In this part I wanted to find out at which share of Cu replaced by Nb the distance to the site's neighbours of Al2Cu (I4/mcm) reaches 2.533 Å, within 0.008 Å. To answer this I ran calculations with PBEsol in the unnamed code. Only 0, 6.25, 12.5 and 25 % could be used as settings in my runs.

For a starting point I chose 25 %. This gave 2.681 Å. The starting setting was already at the limit of the range, and the value was too high, so only one direction was left to search. The run with 6.25 % gave 2.637 Å. I had moved in the right direction but was still short of the target, so my next run was at 0 %, further along. The result was 2.528 Å. Because this result is within the tolerance of the target, I did not need any further runs. Between the runs, the value should pass exactly 2.533 Å at about 0.29 %, according to an interpolation.

Here are all the runs described above, in the order in which I carried them out.

\begin{tabular}{lr}
\hline
share replaced (\%) & mean distance to neighbours (Å) \\
\hline
25 & 2.681 \\
6.25 & 2.637 \\
0 & 2.528 \\
\hline
\end{tabular}